Our task is to find the share of Pt replaced by Pd that brings the volume per atom of PtGe (Pnma) to 16.090 Å³, within 0.020 Å³. Each trial is a calculation with PBEsol, run in VASP. Not every setting can be computed. The runs are limited to 0, 25, 50, 75 and 100 %.

We start at 50 %. The result is 16.011 Å³. This falls short of the target. A single run cannot tell us which way to move, so we add a run at 75 %. It gives 15.925 Å³. A straight line through the last two runs reaches the target at about 27 %. The nearest available setting is 25 %, which gives 16.097 Å³. We are now within the tolerance, and the search is complete.

All runs mentioned above are shown in the table below. Their order follows the order of the work.

| share replaced (%) | volume per atom (Å³) |
|---|---|
| 50 | 16.011 |
| 75 | 15.925 |
| 25 | 16.097 |